Pressure required for a target density in Cd3Ge3B2C2 (P-6m2)

For Cd3Ge3B2C2 (P-6m2), the pressure giving a density of 6.679 g/cm³, within 0.020 g/cm³, is located through r2SCAN calculations in VASP. Permitted settings for the runs are 0, 1.5, 3, 4.5 and 6 GPa. Intermediate values are not available.

Starting at 3 GPa gives 6.580 g/cm³.
The current value is too low, and pressure raises the density. The search therefore moves to 6 GPa. The result there is 6.752 g/cm³.
From a straight line through the last two points, the target lies near 4.7 GPa. At 4.5 GPa, the nearest setting, the result is 6.668 g/cm³.
This is close enough to 6.679 g/cm³. The search is complete.

The following table summarizes each run in the sequence in which it was carried out.

```
pressure (GPa),density (g/cm³)
3,6.580
6,6.752
4.5,6.668
```